## Which of the crystals that contain cadmium reaches the wanted band gap

The aim here is to find which of 13 crystals that contain cadmium has a band gap of 0.327 eV within 0.080 eV, calculating the band gap with PBE in GPAW 26.7.0 for one candidate at a time. The crystal structures used here had been relaxed beforehand with PBEsol.

The mean atomic mass, already known for each candidate, is listed in the following table.

\begin{tabular}{lr}
\hline
candidate & mean atomic mass (u) \\
\hline
BaSrCdAs2 (P3m1) & 97.4 \\
Cd4Si2GeSnN8 (P1) & 50.6 \\
Cd2Pd (I4/mcm) & 110.4 \\
MgZn2CdSe4 (Pm) & 72.9 \\
BaCd2As2 (P-3m1) & 102.4 \\
MnCdS2 (P3m1) & 57.9 \\
CdPbTe2 (R-3m) & 143.7 \\
MgGa3InCdO8 (R3m) & 42.0 \\
MgZn4CdO6 (P3m1) & 41.2 \\
SrCaCd2O4 (P4/mmm) & 52.1 \\
ZnBeCdTe3 (Cc) & 94.9 \\
Cd6TeSe2S3 (Cm) & 88.0 \\
Nb2Cd2O7 (Fd-3m) & 47.5 \\
\hline
\end{tabular}

Earlier results for crystals that contain cadmium show that those with a higher mean atomic mass mostly have a smaller band gap, and this guided the choice of candidates.

SrCaCd2O4 is taken first, and its band gap comes to 0.000 eV.

Being too low, the result leads to MgZn4CdO6, a candidate with a lower mean atomic mass of 41.2 u. Its calculation gives 0.383 eV.

That matches 0.327 eV within the tolerance, so this crystal is the one being looked for.